This section identifies which of 11 crystals of three elements has a maximum zone-centre phonon frequency without LO shift of 531.9 cm⁻¹, within 20.0 cm⁻¹. The maximum zone-centre phonon frequency without LO shift is calculated for one candidate at a time with r2SCAN in the unnamed code.

From earlier calculations, the candidates have the following values of bulk modulus.

| candidate | structure | bulk modulus (GPa) |
|---|---|---|
| BaTiO3 | R3m | 114.8 |
| LuWO4 | Cmmm | 206.8 |
| ScIn3C3 | P6_3/mmc | 124.7 |
| ScWO4 | Cmmm | 221.0 |
| LaWO4 | Cmmm | 174.1 |
| In3AsN2 | I-4m2 | 100.5 |
| LuIn3C3 | P6_3/mmc | 123.9 |
| Al3AsN2 | I-4m2 | 142.7 |
| Y3InN | Pm-3m | 92.0 |
| KLuTe2 | R-3m | 31.6 |
| GaIn6Sb7 | R3 | 44.3 |

Earlier calculations on crystals of three elements indicate that bulk modulus and maximum zone-centre phonon frequency without LO shift mostly rise together: a higher bulk modulus usually accompanies a higher maximum zone-centre phonon frequency without LO shift. The candidates are chosen accordingly. For the first candidate, LuIn3C3, the calculation gives 618.7 cm⁻¹. As the result exceeds the target, the next candidate has a lower bulk modulus. This is In3AsN2, at 100.5 GPa, which gives 485.7 cm⁻¹. The last two results, taken on a straight line, point to a bulk modulus of about 108.6 GPa. The closest remaining crystal, BaTiO3 with 114.8 GPa, gives 542.9 cm⁻¹. The result matches the target of 531.9 cm⁻¹ within the tolerance, so this is the crystal that was looked for.